At which biaxial strain in the (010) plane does the volume per atom of ZrTi3O8 (P2/m) reach 10.645 Å³, within 0.020 Å³? I answer this with PBEsol calculations in Quantum ESPRESSO. Runs are available at -3, -2, -1 and 0 % and at no other setting.

The first calculation is at 0 %. It gives 10.921 Å³. The value so far is too high. Since stretching a crystal usually gives it more volume, I know which side to search on, and I try -1 % next. It gives 10.781 Å³.

According to a linear estimate from the last two runs, about -2.0 % should hit the target. The nearest available choice is -2 %. It yields 10.646 Å³. Close enough: the search finishes here, after three runs in total.